Pressure as a handle on the lattice parameter c of Al3GaAu2 (Pmmm)

The question is at which pressure the lattice parameter c of Al3GaAu2 (Pmmm) reaches 7.6490 Å, within 0.0100 Å. I answered it with PBE calculations in VASP 6.6.1. For reference, the setup only allows runs at 0, 3, 6 and 9 GPa.

The first setting tried is 0 GPa, which gives 7.8623 Å. As the value is too high and pressure usually shortens the lattice parameters, the search shifts to 6 GPa. That run gave 7.6500 Å. Good enough, as it's inside the tolerance, and the search ends there.